Searching films with (11-20) faces for a target surface energy

Among 9 films with (11-20) faces, we look for a surface energy of 0.52 J/m² within 0.04 J/m². Candidates are run one after another with PBEsol+D3 in SIESTA 5.4.2. Below, each candidate is listed with its mean nearest-neighbour distance from earlier calculations.

| candidate | crystal structure | film | mean nearest-neighbour distance (Å) |
|---|---|---|---|
| CdO(11-20) | wurtzite | 9.1 Å | 2.15 |
| Zn3Te2Se(11-20) | P3m1 | 6.4 Å | 2.52 |
| CdS(11-20) | wurtzite | 6.2 Å | 2.47 |
| CdTe(11-20) | wurtzite | 6.9 Å | 2.77 |
| MgGeN2(11-20) | P3m1 | 11.2 Å | 1.87 |
| MgZnSe2(11-20) | R3m | 8.2 Å | 2.45 |
| LaAuO2(11-20) | R-3m | 7.8 Å | 2.07 |
| GaInSb2(11-20) | P3m1 | 4.5 Å | 2.67 |
| InN(11-20) | wurtzite | 9.0 Å | 2.13 |

Earlier results for films with (11-20) faces show that those with a larger mean nearest-neighbour distance mostly have a lower surface energy. This guides the choice of candidates.

1. First up is LaAuO2(11-20): 1.10 J/m².
2. Above target, so we choose a larger mean nearest-neighbour distance. MgZnSe2(11-20) (2.45 Å) gives 0.67 J/m².
3. The linear estimate from the last two results is a mean nearest-neighbour distance of about 2.58 Å. Zn3Te2Se(11-20), with 2.52 Å, is nearest among those left and gives 0.55 J/m².

This crystal is the one sought, so the search ends after three runs.